The task is to find, among 10 crystals that contain carbon, a crystal whose minimum direct gap is 1.43 eV within 0.10 eV. The calculations use PW91 in VASP. They are done one candidate at a time. The crystal structures were relaxed beforehand with PBE. The candidates and their known mean atomic mass:

| candidate | structure | mean atomic mass (u) |
|---|---|---|
| Cu4SiCO6 | C2 | 32.5 |
| Si2GeCO8 | C2 | 22.4 |
| Hf2Si3C5 | P3m1 | 50.1 |
| HfSiC2 | R3m | 57.6 |
| SiC | P3m1 | 20.0 |
| Ti2Si3C5 | P3m1 | 24.0 |
| TiSi2CO8 | C2 | 20.3 |
| SnC | P6_3mc | 65.4 |
| TiSiC2 | P3m1 | 25.0 |
| Zr2Si3C5 | P3m1 | 32.7 |

For crystals that contain carbon, mean atomic mass and minimum direct gap tend to move in opposite directions. A higher mean atomic mass mostly means a smaller minimum direct gap. This trend steers the search. The search begins with SnC, which gives 0.68 eV. We are below the target. We pick a crystal with a lower mean atomic mass. That is HfSiC2, with 57.6 u, and it gives 1.26 eV. Linear estimate from the last two results: mean atomic mass about 55.3 u. Closest remaining candidate Hf2Si3C5 (50.1 u) gives 1.18 eV. This goes against the rule of thumb: Hf2Si3C5 lies further from the target. The mean atomic mass alone does not decide the outcome. We go on. We are below the target. We pick a crystal with a lower mean atomic mass. That is Zr2Si3C5, with 32.7 u, and it gives 0.90 eV. The rule of thumb does not hold for Zr2Si3C5. Its result moved away from the target. Clearly, the mean atomic mass is not the only factor. We are below the target. We pick a crystal with a lower mean atomic mass. That is TiSiC2, with 25.0 u, and it gives 1.38 eV. That crystal meets the target of 1.43 eV. The search ends after five runs.